## Searching crystals that contain tellurium for a given mean nearest-neighbour distance

Among 13 crystals that contain tellurium we look for a crystal whose mean nearest-neighbour distance is 2.9862 Å to within 0.0300 Å. Each candidate is calculated separately with rVV10, using the unnamed plane-wave code.

The search is guided by the mean atomic mass, which is known for all candidates:

| candidate | structure | mean atomic mass (u) |
|---|---|---|
| Bi3SbTe6 | Cm | 151.43 |
| CoMoTeO6 | P2_12_12 | 42.05 |
| Sn3TeSe8 | R-3m | 92.96 |
| W4Te5S3 | Cm | 122.46 |
| ReW3TeS7 | P3m1 | 90.81 |
| Ti2WTe2Se2S2 | P3m1 | 84.09 |
| MoTe2 | P-6m2 | 117.05 |
| VCrTe4 | P-3m1 | 102.22 |
| AlGe2SbTe5 | P3m1 | 103.56 |
| Bi2Sb2Te3S3 | Pm | 114.05 |
| GeBi2Sb2Te7 | P-3m1 | 135.61 |
| Sb4Te5Se | Cm | 120.40 |
| Zr2Te3Se | P-3m1 | 107.37 |

Earlier results for crystals that contain tellurium show that those with a higher mean atomic mass mostly have a larger mean nearest-neighbour distance. This guides the choice of candidates.

The calculation for Bi3SbTe6, the first candidate, gives a mean nearest-neighbour distance of 3.1258 Å. The value is too high. Moving to a lower mean atomic mass, we calculate W4Te5S3, whose mean atomic mass is 122.46 u, and obtain 2.5734 Å. Linear estimate from the last two results: the target should lie at a mean atomic mass near 144.11 u. The closest remaining candidate is GeBi2Sb2Te7, with 135.61 u. Its result is 3.0997 Å. After three runs, the search stops. The guiding rule, applied to the results so far, calls for a mean atomic mass between 122.46 u and 135.61 u, and no candidate that remains untried has a mean atomic mass in that interval. The nearest value was found for GeBi2Sb2Te7: 3.0997 Å.